Matching a desired change in volume per atom within a set of chlorine-doped crystals

This section shows how to search a set of 12 chlorine-doped crystals for a change in volume per atom of -1.64 %, within 0.06 %. The change in volume per atom of each candidate is calculated in turn with rev-vdW-DF2 in VASP.

Earlier calculations have already given the distance to the site's neighbours of every candidate. These values are collected in the following table.

```
candidate    crystal structure                      defect  mean distance to neighbours (Å)
GeSb2Te2Se2                R3m  Cl-doped, cell of 28 atoms                             3.08
HfTiTe2Se2                  Pm  Cl-doped, cell of 24 atoms                             2.63
W3MoSe4S4                 Pmm2  Cl-doped, cell of 24 atoms                             2.48
NbMoSe4                  P-6m2  Cl-doped, cell of 24 atoms                             2.57
HfS2                 CdI2 type  Cl-doped, cell of 27 atoms                             2.67
MoTeSe                   P-6m2  Cl-doped, cell of 24 atoms                             2.54
W4Se5S3                   P3m1  Cl-doped, cell of 36 atoms                             2.51
WMo3Te6S2                P-6m2  Cl-doped, cell of 36 atoms                             2.59
Sb2S3                     R-3m  Cl-doped, cell of 35 atoms                             2.93
ZrHf2Se3S3                P3m1  Cl-doped, cell of 36 atoms                             2.68
W2Te3S                    P3m1  Cl-doped, cell of 24 atoms                             2.56
PtSnS4                    C2/m  Cl-doped, cell of 36 atoms                             2.66
```

To choose among the candidates, we can draw on earlier results for chlorine-doped crystals. In these, crystals with a larger distance to the site's neighbours mostly have a larger change in volume per atom.

The first candidate is Cl-doped MoTeSe, with a calculated change in volume per atom of 0.06 %. This is too high, so we next choose a crystal with a smaller distance to the site's neighbours: Cl-doped W3MoSe4S4, whose distance to the site's neighbours is 2.48 Å. It gives -1.64 %. Since the value lies within the tolerance, this is the crystal we set out to find. In total the search required two runs.